The task is to find the biaxial strain in the (001) plane at which the volume per atom of Ni2Ge (Pnma) reaches 11.464 Å³, within 0.020 Å³. This is answered by calculations with PBEsol in SIESTA. A run may be performed at each of the settings -2.25, -1.5, -0.75 and 0 %, but at no other setting.

At 0 %, the first calculation yields 11.584 Å³. With the value too high, the choice of the next setting follows from physics: stretching a crystal usually gives it more volume. The run at −0.75 % gives 11.508 Å³.

A linear estimate from the last two results places the target at about −1.18 %. The closest setting available, −1.5 %, gives 11.423 Å³. Since −1.5 % and −0.75 % are adjacent settings whose results enclose the target of 11.464 Å³, and neither lies within the tolerance, no suitable setting exists. The best available is −1.5 %, giving 11.423 Å³. A linear estimate between the two results puts the target at about −1.14 %.